Search over pressure for the target elastic constant C11 of Au (fcc)

The aim here is to find the pressure at which Au (fcc) has an elastic constant C11 of 249 GPa, to within 4 GPa. The runs were done with PET-OMAD-S in UPET 0.3.1. Bear in mind that we can only look at 0, 3, 6 and 12 GPa, since those are the settings for which runs can be done here.

At 0 GPa, the starting point, the result is 177 GPa. The first run sat at one end of the available settings and its value came out too low. That leaves only the settings on one side, so the next run uses 6 GPa, which gives 216 GPa.

A straight line through the last two runs reaches the target at about 11.1 GPa. The nearest available setting is 12 GPa, which gives 247 GPa. The search is finished: the result lies within the tolerance, reached in three runs.